The question for Zn3HgS4 (Pm) is at which biaxial strain in the (010) plane its maximum zone-centre phonon frequency without LO shift reaches 449.9 cm⁻¹, within 0.7 cm⁻¹. We are answering it with Stillinger-Weber calculations in LAMMPS. Runs are only possible at 0, +1, +2 and +3 %.

We started at 0 % and got 463.4 cm⁻¹. A value that is too high from the very end of the range narrows things down to one side. Our next run therefore used +1 %, and it returned 457.7 cm⁻¹. The linear estimate from the two most recent runs is about +2.4 %, so we went to the nearest available setting, +2 %. That gives 453.9 cm⁻¹. A linear estimate from the last two runs points to about +3.1 %. The nearest available setting is +3 %, and it gives 449.8 cm⁻¹. This meets the target of 449.9 cm⁻¹ within the tolerance, and the search is finished.

Here are all the runs so far, in the order they were made.

| strain (%) | max. phonon at Γ, no LO shift (cm⁻¹) |
|---|---|
| 0 | 463.4 |
| 1 | 457.7 |
| 2 | 453.9 |
| 3 | 449.8 |